I looked for the biaxial strain in the (001) plane at which SiGe5N8 (Pm) has a mean nearest-neighbour distance of 1.799 Å, within 0.001 Å. The runs used r2SCAN in VASP. Keep in mind that the settings are limited to -0.8, 0, +0.8 and +1.6 %.

At 0 %, the result was 1.804 Å. We are too high at this point. It is known that stretching a crystal usually moves its atoms apart. That points to -0.8 %, which gives 1.799 Å. This lies within the tolerance of the target. The search took two runs.